In this part I wanted to find out at which biaxial strain in the (001) plane the minimum direct gap of TiSnPb2O6 (P4mm) reaches 1.93 eV, within 0.02 eV. To answer this I ran calculations with PBEsol in GPAW. Runs were possible only at -1, 0, +1 and +2 %, so I had to choose from these values.

The first calculation was at 0 %, and the result was 2.03 eV.

The value was above the target, but with only one run I did not know in which direction to change the setting. I therefore tried +2 % next and got 1.84 eV.

A straight line through the last two runs reaches the target at about +1.1 %. The nearest setting I could use was +1 %, and it gave 1.92 eV.

The result is within the tolerance, which ended the search after three runs.